Minimum direct gap among crystals of space group Pmn2_1

Out of 11 crystals of space group Pmn2_1, which one has a minimum direct gap of 0.983 eV (within 0.040 eV)? To find out, we calculated the minimum direct gap for the candidates one after the other, using r2SCAN+rVV10 in VASP. All crystal structures come from an earlier relaxation with PBE+D3(BJ).

To guide the search, the table shows the known mean atomic mass of each candidate.

```
candidate,mean atomic mass (u)
SnO,67
WMoTeSe3,107
In2PBr,85
VAsO5,29
Mo2TeSe3,93
BiSbS2I2,108
Sb2SeSI2,101
W2SeS3,90
Sb2S2IBr,86
W2TeSe3,122
W2TeS3,99
```

Our choice was guided by earlier results for crystals of space group Pmn2_1, where those with a higher mean atomic mass mostly have a smaller minimum direct gap.

1. We started with SnO, which gives 2.138 eV.
2. This is too high, so next we tried a crystal with a higher mean atomic mass: W2TeSe3, whose mean atomic mass is 122 u. It gives 0.985 eV.

Since this is within the tolerance of the target, we can stop here.